Question: at which pressure does the band gap of Li2TaNbO6 (Fm-3m) reach 3.937 eV, within 0.005 eV? Answered by calculations with HSE06@PBE in GPAW. The crystal structures were relaxed beforehand with r2SCAN. Restriction: the setting is limited to 0, 2.5, 5, 7.5 and 10 GPa.

Run 1 (0 GPa): 3.829 eV. Since the first run already sat at an end of the range and came out too low, every remaining candidate lies on one side of it. Next: 5 GPa. Result: 3.887 eV. Estimate (straight line, last two runs): 9.3 GPa. Available setting closest to it: 10 GPa, with 3.934 eV. This is close enough to the target, and the search ends here after three runs.

Summary of runs in the sequence carried out:

```
pressure (GPa)	band gap (eV)
0	3.829
5	3.887
10	3.934
```